A band gap of 0.462 eV, within 0.100 eV, is sought among 14 crystals of 5 elements, calculating the candidates one by one with PBE in GPAW.

The following table gives, for each candidate, the formation energy obtained in earlier calculations.

```
candidate,structure,formation energy (eV/atom)
ScGeSnSb3Te8,Pm,-0.16
La2Al2Au6SiSn,C2/m,-0.56
Mg2Sn2TeSe2S,Pmmm,-0.68
HfSi2Ge2Sn3O16,Pmm2,-1.98
Cd3WPb3Sb2O14,P321,-1.32
SrZrSnPbO6,Pm,-2.33
AlGa2In2Sb3As2,Cm,-0.20
Mg4Cd2P2I5Cl,I4/mmm,-0.67
ZrSi2GeSn2N8,Pm,-0.34
Ni2PtRuSi2Ge2,Pm,-0.42
BaZrHfSnO6,R3m,-2.88
CuAu2TeS3I,Cm,-0.01
Mg2ZnCdSn4O12,Pm,-1.71
Ni2PbAs2H2O10,C2/m,-1.01
```

The choice is guided by earlier results for crystals of 5 elements, in which the band gap is mostly smaller where the formation energy is higher. First, Mg2Sn2TeSe2S is calculated, giving 0.000 eV. Since the result is too low, Ni2PbAs2H2O10 is taken next, with its lower formation energy of −1.01 eV/atom. It gives 0.485 eV. The crystal sought is thus found, its value meeting the target of 0.462 eV within the tolerance.